At what biaxial strain in the (100) plane does the mean nearest-neighbour distance of In3Sb2As (I-4m2) reach 2.7433 Å, within 0.0010 Å? This is determined by calculations with PBEsol in VASP. The runs are restricted to the settings -0.75, 0, +0.75 and +1.5 %. Intermediate values cannot be computed.

The first run, at -0.75 %, gives 2.7332 Å.

It is known that stretching a crystal usually moves its atoms apart. With the current value too low, this points to +0.75 % as the next setting, which gives 2.7500 Å.

A linear estimate through the two latest runs gives about +0.15 %. The run at the nearest setting, 0 %, yields 2.7435 Å.

This value meets the tolerance, and no further runs are needed.

For reference, the runs are collected in the following table in the order carried out.

| strain (%) | mean nearest-neighbour distance (Å) |
|---|---|
| -0.75 | 2.7332 |
| 0.75 | 2.7500 |
| 0 | 2.7435 |